Using UPET 0.3.1 with PET-MAD-S 1.6, we search for the strain along [010] under uniaxial stress at which the volume per atom of Zr2TiTa5Si4 (Cmm2) equals 16.399 Å³ to within 0.010 Å³. The settings open to us are limited to -3, -2, -1 and 0 %, so only these can be considered.

Our starting point is 0 %. There the result is 16.670 Å³.

We know that stretching a crystal usually gives it more volume. With the current value too high, this points to −2 % as the next setting, and the run there gives 16.488 Å³.

A straight line through the last two runs reaches the target at about −3.0 %. The nearest setting available is −3 %, which gives 16.403 Å³.

With this, the target of 16.399 Å³ is met within the tolerance, and we stop.